### Finding the biaxial strain in the (001) plane that gives Mn5SbO12 (C2/m) the wanted mean nearest-neighbour distance

Let's find, for Mn5SbO12 (C2/m), the biaxial strain in the (001) plane at which the mean nearest-neighbour distance is 1.9618 Å, allowing 0.0010 Å either way. The calculations are done with PBE+D3(BJ) in GPAW 26.7.0. Before guessing, remember that the setting can only be 0, +1.2, +2.4 and +3.6 %, because those are the runs we are able to do.

Starting with 0 %, the result is 1.9428 Å.

Here is the reasoning. The value is too low, and stretching a crystal usually moves its atoms apart. Following that, we pick +2.4 % and get 1.9617 Å.

Close enough to 1.9618 Å, and the search ends after two runs.